We look for the biaxial strain in the (001) plane at which the minimum direct gap of LiAlO2 (P4_12_12) reaches 4.76 eV within 0.01 eV, and answer this with PBE calculations in SIESTA. A relaxation with PBEsol provides the crystal structures used here. Calculations are possible at -0.5, 0, +0.5 and +1 % and at no intermediate or further settings.

Our first run uses 0 % and returns 4.73 eV. The result falls short of the target, but one run alone does not indicate the direction. A second run at +0.5 % gives 4.69 eV.

A straight line through the last two runs reaches the target at about -0.37 %. The nearest available setting is -0.5 %, and it gives 4.76 eV. The result meets the target within the tolerance, and the search stops after three runs.

The following table summarises all of these runs in the sequence in which they are carried out.

```
strain (%)	minimum direct gap (eV)
0	4.73
0.5	4.69
-0.5	4.76
```